For KI (rock salt), the task is to tune the pressure until the lattice parameter a is 6.39 Å to within 0.04 Å. The calculations were done with PBE in Quantum ESPRESSO. Keep in mind that runs are only possible at 0, 2, 4, 6 and 8 GPa, so the answer has to be one of those settings.

First run: 0 GPa, giving 7.16 Å. The value so far is too high. Since pressure usually shortens the lattice parameters, the next setting to try is 2 GPa, which gave 6.85 Å. The value moved towards the target without reaching it, so 6 GPa, further along, is next. It comes out at 6.52 Å. A straight line through the last two runs hits the target at about 7.6 GPa. The nearest setting available is 8 GPa, which gives 6.41 Å. That sits within the tolerance of the target, so no further runs are needed. Total: four runs.